### Electron affinity of ZnSe (zinc blende) as a function of thickness of a film with (110) faces

The runs below seek the thickness of a film with (110) faces at which ZnSe (zinc blende) has an electron affinity of 3.913 eV, within 0.010 eV. All of them were carried out with PBEsol+D3(BJ) in SIESTA. The settings available for runs are 6, 8, 10 and 12 Å, and each run uses exactly one of them.

The search begins at 8 Å, where the result is 3.730 eV. This is too low, and a single run does not show which way to move, so a second run is made at 10 Å, which gives 3.819 eV. Since the last change helped but did not go far enough, the next calculation is placed at 12 Å, beyond the previous setting. It gives 3.919 eV. With this the search was complete, since the result is within the tolerance.

The runs described above are summarised in the table that follows, listed in the order in which they were run.

```json
[
  {"thickness (Å)": 8, "electron affinity (eV)": 3.730},
  {"thickness (Å)": 10, "electron affinity (eV)": 3.819},
  {"thickness (Å)": 12, "electron affinity (eV)": 3.919}
]
```